For ZnSe (wurtzite), we seek the share of Zn replaced by Hg giving a density of 6.03 g/cm³, with a tolerance of 0.10 g/cm³, from HSE06 calculations carried out in the unnamed plane-wave code. Calculations are available only at 0, 25, 50, 75 and 100 %.

At 0 %, the first calculation yields 5.17 g/cm³. At the extreme setting the first result was too low, which leaves settings on one side only. The next run, at 25 %, gave 6.00 g/cm³. This result lies within the tolerance, which ends the search after two runs.